A target mean nearest-neighbour distance among crystals that contain gallium

Target: a mean nearest-neighbour distance of 2.14 Å, give or take 0.03 Å. Candidates: 14 crystals that contain gallium. Method: r2SCAN in GPAW 26.7.0, one crystal per run.

Known beforehand, the mean atomic mass of the candidates:

| candidate | structure | mean atomic mass (u) |
|---|---|---|
| Ga2Re | P6_3/mmc | 108.6 |
| GaIn2As2P | P3m1 | 80.0 |
| Ga3SbAs2 | P3m1 | 80.1 |
| Ga5As3N2 | C2 | 60.1 |
| Al2GaInN4 | P-42m | 36.8 |
| ScGaIn2O6 | R3 | 44.0 |
| GaAuHg2Te4 | I-4 | 147.3 |
| Hf5Ga3 | P6_3/mcm | 137.7 |
| Al3GaSbAs3 | Amm2 | 62.1 |
| AlGa5N6 | P3m1 | 38.3 |
| GaMo2C | P6_3/mmc | 68.4 |
| LiGa2Cd | P2/m | 64.7 |
| GaInSb2 | C222 | 107.0 |
| MnGaTe2I | P2/m | 101.4 |

Earlier results on crystals that contain gallium link the two properties. Where the mean atomic mass is higher, the mean nearest-neighbour distance is mostly larger as well, and this guides which candidate to try. First candidate: GaMo2C. Its mean nearest-neighbour distance comes out at 2.27 Å. Above target. Next is Al3GaSbAs3, with a lower mean atomic mass of 62.1 u. Result: 2.49 Å. The rule of thumb fails for Al3GaSbAs3: its result moves away from the target. The mean atomic mass is not the whole story, and we keep going. Since that is too high, we pick a crystal with a lower mean atomic mass, namely Al2GaInN4 at 36.8 u. It gives 1.95 Å. Join the last two results with a straight line and the target falls at a mean atomic mass near 45.7 u. We take ScGaIn2O6, with 44.0 u, and get 2.03 Å. The last two results, on a straight line, point to a mean atomic mass of about 53.9 u. Ga5As3N2 is closest with 60.1 u and gives 2.13 Å. That fits, so the search stops with this crystal after five runs.